## A search of crystals of two elements for a specified volume per atom

The aim is to find which of 10 crystals of two elements has a volume per atom of 17.8 Å³ within 0.9 Å³. Calculations with PBE in VASP treat the candidates one after the other. The candidates and their known mean atomic mass are as follows.

| candidate | structure | mean atomic mass (u) |
|---|---|---|
| LaO4 | P6/mmm | 40.6 |
| Al7Ir | Fm-3m | 47.6 |
| Mg7Se | P-6m2 | 31.1 |
| Mg2Cl | Pnnm | 28.0 |
| SiN | wurtzite | 21.0 |
| ZrBr5 | F-43m | 81.8 |
| Ba2S | antifluorite | 102.2 |
| Sr2P | P4/nmm | 68.7 |
| Sr3Rh | I4/mmm | 91.4 |
| Na3Te4 | P4/mmm | 82.8 |

Earlier results for crystals of two elements show that those with a higher mean atomic mass mostly have a larger volume per atom, and this guides the choice of candidates. Ba2S comes first, with a calculated volume per atom of 36.8 Å³. Since the result is too high, the next candidate has a lower mean atomic mass. LaO4 (40.6 u) gives 11.9 Å³. From a straight line through the two most recent results, the target corresponds to a mean atomic mass of about 55.2 u. The closest remaining crystal is Al7Ir (47.6 u), with a result of 15.3 Å³. To bring the value up, we move to Sr2P, which has a higher mean atomic mass (68.7 u). Its result is 31.2 Å³. The search does not yield a crystal. By the guiding rule and the computed results, a suitable crystal has a mean atomic mass above 47.6 u and below 68.7 u. None of the candidates left untried meets this condition. The nearest value among the results belongs to Al7Ir and amounts to 15.3 Å³.